## Adjusting strain along [100] under uniaxial stress to reach a given uniaxial stress in HfO2 (P2_1/c)

The strain along [100] under uniaxial stress that brings the uniaxial stress of HfO2 (P2_1/c) to -3.6 GPa ± 0.7 GPa is sought, using PBE in GPAW 26.7.0. The answer must come from runs at -3, -1.5, +1.5 and +3 %, since these are the only settings that can be computed.

Run 1 is at +1.5 %: 3.6 GPa. The current value is too high, and more stretching needs more tensile stress. The search therefore moves to -3 %. The result there is -6.5 GPa.

A linear estimate from the last two runs puts the target at about -1.7 %. The run at -1.5 %, the closest setting, gives -3.4 GPa. This is close enough to -3.6 GPa. The search is complete.